### The maximum zone-centre phonon frequency without LO shift of crystals of space group Cc and a search for a target value

The task: among 11 crystals of space group Cc, find one whose maximum zone-centre phonon frequency without LO shift is 333.11 cm⁻¹, within 20.00 cm⁻¹. We run PET-OMat-S in UPET for one crystal at a time. We already know the mean nearest-neighbour distance of each candidate from earlier calculations:

| candidate | mean nearest-neighbour distance (Å) |
|---|---|
| HfAu2S3 | 2.341 |
| In2S3 | 2.461 |
| Hf3RuN2 | 2.167 |
| BeCd2Se3 | 2.396 |
| Mg2ScVO6 | 1.912 |
| AlAgTeSe | 2.552 |
| Li2VO3 | 1.938 |
| NbInBi | 2.916 |
| NbGaBi | 2.827 |
| NbAlBi | 2.828 |
| Al2S3 | 2.235 |

Earlier results give us a rule of thumb for crystals of space group Cc. When the mean nearest-neighbour distance is larger, the maximum zone-centre phonon frequency without LO shift is mostly lower. This guides which candidate we try.

1. First up is Mg2ScVO6, with a maximum zone-centre phonon frequency without LO shift of 818.48 cm⁻¹.
2. We are above the target. So we look for a larger mean nearest-neighbour distance. NbGaBi, at 2.827 Å, gives 234.10 cm⁻¹.
3. Draw a straight line through the last two results. It reaches the target near a mean nearest-neighbour distance of 2.672 Å. The closest remaining candidate is AlAgTeSe (2.552 Å), and it gives 332.61 cm⁻¹.

That is close enough to 333.11 cm⁻¹. This crystal is the one we wanted.